Among 13 crystals of three elements, the aim is to find one with a band gap of 3.5 eV, within 0.2 eV, by calculating the band gap with HSE06 in VASP for one candidate after another. The structures used here had been relaxed beforehand with PBE.

Already known for each candidate is the mean atomic mass, given in the following table.

| candidate | structure | mean atomic mass (u) |
|---|---|---|
| LaScO3 | P6_3/mmc | 46.4 |
| Sn3PbTe4 | Pm-3m | 134.2 |
| TiSi2C3 | P3m1 | 23.3 |
| KNiF3 | P4/mmm | 31.0 |
| ZrTiO4 | P2/c | 33.8 |
| MnWO4 | Cmmm | 50.5 |
| NaTl2Bi | Heusler | 160.2 |
| Rb2NiF6 | Fm-3m | 38.2 |
| Sc3TlC | Pm-3m | 70.3 |
| Y3AlN4 | R-3m | 43.7 |
| CsTlF3 | Fm-3m | 78.9 |
| AlInO3 | R-3c | 38.0 |
| EuGeN2 | P3m1 | 63.2 |

Since earlier results for crystals of three elements show a higher mean atomic mass mostly going with a smaller band gap, the candidates are chosen accordingly. To begin with, Sn3PbTe4 is calculated and yields 0.4 eV. Since the result is too low, the next candidate has a lower mean atomic mass. This is CsTlF3, at 78.9 u, and it gives 3.3 eV. Since this is within the tolerance of the target value, this crystal is the one that was looked for, found after two runs.